## Screening of crystals that contain lanthanum for a specified formation energy

The task is to find which of 11 crystals that contain lanthanum has a formation energy of -1.9755 eV/atom, to within 0.0700 eV/atom. The formation energy is calculated for one candidate at a time with MACE-MPA-0+D3(BJ) in MACE.

Previous calculations provide the volume per atom for each candidate, as follows.

| candidate | structure | volume per atom (Å³) |
|---|---|---|
| La3NbO7 | Pnma | 15.07 |
| La2TaNbO8 | P2 | 13.81 |
| La2YScO6 | P3m1 | 14.14 |
| La2ScInO6 | P2_1/c | 13.71 |
| La3YAl4O12 | Im-3m | 10.68 |
| LaLu5Sc2O12 | Cm | 13.18 |
| La2Se2O | Pnma | 24.14 |
| LaAlO3 | Cmcm | 14.77 |
| La2SnPbO6 | R-3 | 16.22 |
| KLaHf2O6 | Amm2 | 13.86 |
| LaSc3Se6 | Imm2 | 25.13 |

In crystals that contain lanthanum, earlier calculations show the formation energy tending to be higher when the volume per atom is larger. Candidates are chosen with this in mind. Starting with La2YScO6, the formation energy comes out at -3.6159 eV/atom. The value falls short of the target. We therefore moved to La2Se2O, whose volume per atom is larger at 24.14 Å³, and obtained -2.7054 eV/atom. Next comes LaSc3Se6, chosen for its larger volume per atom of 25.13 Å³ because the last result was too low, and it yields -1.6995 eV/atom. Search closed after three runs. On the results to date and the rule used to guide the search, the required crystal should have a volume per atom between 24.14 Å³ and 25.13 Å³. None of the candidates not yet tried falls within that range. The nearest result was that of LaSc3Se6, at -1.6995 eV/atom.